### Search across films with (11-20) faces that contain selenium for a given ionisation energy

This workflow searches 11 films with (11-20) faces that contain selenium for an ionisation energy of 6.699 eV, accepting results within 0.050 eV. Each candidate is calculated in turn with LDA in VASP 6.6.1. The geometries used here were obtained from an earlier relaxation with PBE. The candidates and their band gap, as found in earlier calculations, are as follows.

```
candidate	crystal structure	film	band gap (eV)
ZnHgSe2(11-20)	P3m1	6.3 Å	1.352
BeSe(11-20)	wurtzite	3.7 Å	3.637
Cd3SeS2(11-20)	P3m1	6.4 Å	1.506
Pb3SeS2(11-20)	P-3m1	8.6 Å	1.211
ZnCd2SeS2(11-20)	P3m1	8.3 Å	1.533
HgCdSe2(11-20)	P3m1	6.6 Å	1.232
LiGaSe2(11-20)	R3m	6.1 Å	1.303
SnPbSe2(11-20)	R-3m	8.7 Å	0.795
BeCdTeSe(11-20)	P3m1	12.5 Å	1.395
ZnCdTeSe(11-20)	R3m	19.7 Å	0.841
Pb2SeS(11-20)	R-3m	4.3 Å	1.554
```

In earlier results for films with (11-20) faces that contain selenium, crystals whose band gap is larger mostly have an ionisation energy that is higher as well. This trend steers the search. The calculation for LiGaSe2(11-20), the first candidate, yields an ionisation energy of 6.027 eV. The last result is short of the target, so the search moves to ZnCd2SeS2(11-20), which has a larger band gap (1.533 eV). It returns 6.148 eV. Since the value is too low, Pb2SeS(11-20) is tried next because of its larger band gap of 1.554 eV. Its result is 5.055 eV. Unexpectedly, Pb2SeS(11-20) moves the result away from the target, indicating that more than the band gap is at work. Further candidates are therefore calculated. As the value falls short of the target, a crystal with a larger band gap is chosen next. This is BeSe(11-20), at 3.637 eV, and the result is 6.680 eV. The value is close enough to 6.699 eV, so this is the crystal required.